The target was a mean nearest-neighbour distance of 1.7497 Å, within 0.0400 Å. The candidates were 12 crystals that contain tin. I calculated one at a time, with CHGNet 0.3.0 in the chgnet package.

For guidance I used the mean atomic mass, which is known for all of them:

| candidate | mean atomic mass (u) |
|---|---|
| MgCdSn4O6 (P3m1) | 59.0 |
| Sn6O (P-31m) | 104.0 |
| Si3Ge2Sn (P3m1) | 58.0 |
| TiSnO4 (Pmn2_1) | 38.4 |
| ErAuSn (half-Heusler) | 161.0 |
| YMn6Sn6 (P6/mmm) | 87.0 |
| SnSiO4 (I4_1/a) | 35.1 |
| Ba2ZrSnO6 (P4/mmm) | 58.1 |
| NbSnPb2O6 (P4/mmm) | 72.2 |
| BaSn5 (P6/mmm) | 121.8 |
| ZnSnPF (P4/mmm) | 58.5 |
| Hf3SnO8 (Cmmm) | 65.2 |

The choice follows a trend seen for crystals that contain tin: where the mean atomic mass is higher, the mean nearest-neighbour distance is mostly larger too.

The first run was for Hf3SnO8. It gave a mean nearest-neighbour distance of 2.1975 Å.

The result was above the target. So I went to a lower mean atomic mass and chose TiSnO4 (38.4 u). That gave 1.9974 Å.

That is too high, so I picked a crystal with a lower mean atomic mass: SnSiO4, at 35.1 u. It gave 1.7480 Å.

That matches 1.7497 Å within the tolerance. This is the one. It took three runs.